The aim is a band gap of 2.74 eV, within 0.10 eV, among 13 crystals that contain selenium. Each candidate gets its own PW91 calculation in Elk 10.4.9. Relaxation of the structures was done separately, with PBE, ahead of these runs.

The mean atomic mass of each candidate is already known and is listed below.

| candidate | mean atomic mass (u) |
|---|---|
| CdSe (zinc blende) | 96 |
| BaSe (rock salt) | 108 |
| LaSe (rock salt) | 109 |
| SnPbSe2 (P4/mmm) | 121 |
| Be4SeS3 (P-43m) | 26 |
| Cd3Se2S (I-4m2) | 88 |
| GeSe (R3m) | 76 |
| CsAuSe (Cmcm) | 136 |
| Be4Se3S (P-43m) | 38 |
| ZnSe (zinc blende) | 72 |
| BeSe (zinc blende) | 44 |
| Cd2HgTe2Se (I-4m2) | 127 |
| Be2SeS (P-4m2) | 32 |

Among crystals that contain selenium, a higher mean atomic mass has mostly gone with a smaller band gap in earlier results, so the choice is made with that in mind.

Starting with LaSe, the result is 0.00 eV. Too low. Next is Be4SeS3, which has a lower mean atomic mass (26 u), giving 2.67 eV. This is the crystal we were looking for, so the search stops here.